In this example we wanted to know at which pressure the mean nearest-neighbour distance of CdPbAsCl (P3m1) reached 2.800 Å, within 0.004 Å. We answered this with rev-vdW-DF2 calculations in VASP. We could only run calculations at 0, 1.5, 3 and 4.5 GPa, so we limited the search to these settings.

Our first run was at 0 GPa. It gave 2.873 Å. At this point the value was too high. We knew that pressure usually brings the atoms closer together, so we chose 3 GPa as the next setting, on the side that this pointed to. It gave 2.821 Å.

From the last two points, a straight line gave about 4.2 GPa for the target. The nearest available setting was 4.5 GPa. It gave 2.802 Å. That result fell within the tolerance of the target, and we ended the search after three runs.